**Matching a target Young's modulus within elemental crystals**

Task: among 12 elemental crystals, find one with a Young's modulus of 83.18 GPa, within 10.00 GPa. Method: RPBE. Program: SIESTA. One candidate per run.

The candidates and their mean nearest-neighbour distance, as known from earlier calculations, are as follows.

\begin{tabular}{lrr}
\hline
candidate & structure & mean nearest-neighbour distance (Å) \\
\hline
C & diamond & 1.56 \\
Sc & bcc & 3.22 \\
Mo & bcc & 2.75 \\
Si & diamond & 2.38 \\
Nb & bcc & 2.89 \\
Ge & diamond & 2.55 \\
Ca & fcc & 3.91 \\
Ta & bcc & 2.89 \\
Sn & diamond & 2.92 \\
Cu & fcc & 2.60 \\
Mg & fcc & 3.23 \\
Al & fcc & 2.85 \\
\hline
\end{tabular}

Earlier results for elemental crystals show a trend. Those with a larger mean nearest-neighbour distance mostly have a lower Young's modulus. This guides the choice of candidates. Al is calculated first. The Young's modulus is 95.95 GPa. Above the target. Next candidate: Nb, with a larger mean nearest-neighbour distance of 2.89 Å. Result: 77.40 GPa. It meets the target of 83.18 GPa within the tolerance. The search stops after two runs.